## Finding a crystal with a set effective electron mass among single layers

Among 15 single layers, the aim was an effective electron mass of 0.681 mₑ to within 0.050 mₑ. Each candidate was calculated in turn with GLLB-SC in GPAW. Structural relaxation had been done separately, with rev-vdW-DF2.

Earlier calculations had given the band gap for every candidate, as listed below.

| candidate | band gap (eV) |
|---|---|
| MoSe2 | 2.078 |
| Si3H | 1.508 |
| GeSnBi4Te8 | 1.254 |
| WS2 | 2.527 |
| BAs | 1.385 |
| In2BrCl | 4.050 |
| ZnSnS2 | 2.971 |
| MoO3 | 3.245 |
| PdSeO3 | 2.203 |
| W2Te3Se | 1.679 |
| MgSnO2 | 3.620 |
| GeSiO3 | 7.177 |
| Mo2SeS3 | 2.287 |
| Sn2BiSb3Te8 | 1.137 |
| BiIO | 3.081 |

We relied on a trend seen earlier for single layers, where those with a larger band gap mostly also had a larger effective electron mass.

The first candidate was MoSe2, with an effective electron mass of 0.538 mₑ.

This was too low, so the next candidate had a larger band gap: Mo2SeS3, at 2.287 eV. It gave 0.499 mₑ.

Mo2SeS3 did not follow the rule of thumb, and its result moved away from the target. The band gap was clearly not all that mattered, and we kept going. To bring the value up, we picked WS2, with a larger band gap of 2.527 eV, and obtained 0.311 mₑ.

Against the rule, the result for WS2 was further from the target. Factors other than the band gap played a part, and the search went on. To bring the value up, we picked MoO3, with a larger band gap of 3.245 eV, and obtained 0.667 mₑ.

It met the target of 0.681 mₑ, so no further crystals were examined.